**Finding the share of Ge replaced by Si that gives ZnGeCl6 (single layer) a target ionisation energy**

Target: an ionisation energy of 7.583 eV for ZnGeCl6 (single layer), within 0.005 eV. The share of Ge replaced by Si is varied. Runs use PBE in VASP 6.6.1. Runs are available only at 0, 33.3, 66.7 and 100 %.

First run: 0 %, giving 7.754 eV. Since the first value was too high and came from an end setting, the search can only move one way. It moves to 66.7 %, which gives 7.597 eV. Right direction, but not far enough. So the next run is at 100 %. Result: 7.585 eV. This is within the tolerance. The search ends.